### Tuning the volume per atom of CaMgSi (Pnma) by strain along [001] under uniaxial stress

The aim was to find the strain along [001] under uniaxial stress at which the volume per atom of CaMgSi (Pnma) reached 23.24 Å³, within 0.02 Å³. This was done with PBE calculations in VASP. Runs were possible at 0, +0.8, +1.6 and +2.4 % and at no intermediate or further settings.

Starting at 0 %, the first result was 22.92 Å³. The result up to this point had been too low. As stretching a crystal usually gives it more volume, +1.6 % lay on the side that should correct this, and it gave 23.12 Å³. Drawing a straight line through the last two results placed the target near +2.56 %. The closest setting available was +2.4 %, and it gave 23.23 Å³. This met the target within the tolerance, which concluded the search.